Our task is to find the biaxial strain in the (110) plane at which TiCo2Ir (P4/mmm) has a strain normal to the plane of 0.628 %, within 0.060 %. Calculations with r2SCAN, run in GPAW, will answer it. Only the settings -1, -0.5, +0.5 and +1 % are open to calculation, and no values in between can be tried.

At +1 %, the starting point, the result is −0.596 %.

So far the value is too low. Physics gives a clear hint here: a crystal that is stretched in a plane usually gets thinner across it. Following that hint, we move to +0.5 % and obtain −0.306 %.

A linear estimate from the last two runs puts the target near −1.11 %. The nearest setting we can use is −1 %, and it gives 0.640 %.

This meets the tolerance, and no further runs are needed.

The table below lists all runs described above, in the order in which they were carried out.

```
strain (%)  normal strain (%)
1                      −0.596
0.5                    −0.306
−1                      0.640
```